# Exercise: setting the band gap of GeO2 (rutile) by changing the pressure

Here the task is to tune the pressure until the band gap of GeO2 (rutile) is 1.96 eV, within 0.03 eV. The runs are done with PBE in GPAW 26.7.0. The structures used here come from an earlier relaxation with PBEsol. You can only run the calculation at the following settings: 0, 3, 6, 9 and 12 GPa.

Starting at 0 GPa, we obtain 1.37 eV. Our first run sat at the end of the range of settings, and its value came out too low. Only settings on one side remain, so we try 6 GPa next, which gives 1.67 eV. A linear estimate based on the last two runs points to about 11.8 GPa. We take the nearest available setting, 12 GPa, which gives 1.96 eV. That meets the target of 1.96 eV within the tolerance, and the search ends.